At which biaxial strain in the (001) plane does the mean nearest-neighbour distance of SrTi2PbO6 (P4/mmm) reach 2.1208 Å, within 0.0020 Å? PET-OMAD-S calculations in UPET 0.3.1 answer this. Only the settings -2.4, -1.2, 0, +1.2 and +2.4 % can be computed.

The first run, at 0 %, gives 2.1088 Å. The value so far is too low. Since stretching a crystal usually moves its atoms apart, the next run uses +1.2 %, which gives 2.1164 Å. Drawing a straight line through the last two points puts the target near +1.9 %. At +2.4 %, the nearest available setting, the value is 2.1219 Å. This matches the target within the tolerance. The search ends here, after three runs.